**Which of the crystals that contain platinum has the wanted band gap?**

We have 9 crystals that contain platinum. We look for one with a band gap of 1.003 eV, within 0.060 eV. Each candidate is calculated separately with TASK, using GPAW. The structures used here come from an earlier relaxation with PBEsol.

The table lists the known mean atomic mass of each candidate.

| candidate | structure | mean atomic mass (u) |
|---|---|---|
| Rb2PtCl6 | Fm-3m | 64 |
| PtN2 | Pa-3 | 74 |
| PtAsN | P2_13 | 95 |
| YPtBi | half-Heusler | 164 |
| Na2PtCl6 | Fm-3m | 50 |
| Cs2PtCl6 | Fm-3m | 75 |
| K2PtCl6 | Fm-3m | 54 |
| HfPtSi | half-Heusler | 134 |
| Cs2PtI6 | Fm-3m | 136 |

Among crystals that contain platinum, a higher mean atomic mass mostly goes with a smaller band gap. This is known from earlier results, and it guides our choice.

The search begins with Cs2PtCl6, which gives 2.583 eV. We are too high. A crystal with a higher mean atomic mass should help. Cs2PtI6 has 136 u and gives 0.964 eV. For Cs2PtI6 we get 0.964 eV. This is close enough to 1.003 eV. In total we made two runs.